Finding the thickness of a film with (001) faces that gives SnF2 (P4_12_12) a wanted minimum direct gap

Here we search for the thickness of a film with (001) faces that gives SnF2 (P4_12_12) a minimum direct gap of 3.41 eV, within 0.03 eV, using PBE in VASP. Keep in mind that runs can be done at 6.4, 10.7, 15 and 19.3 Å and nowhere in between.

A first run at 19.3 Å gives 3.74 eV. The first result, taken at an end of the range, was too high. That leaves settings on one side only, so we go on with 15 Å, which yields 3.41 eV. This is within the tolerance, so the search stops here.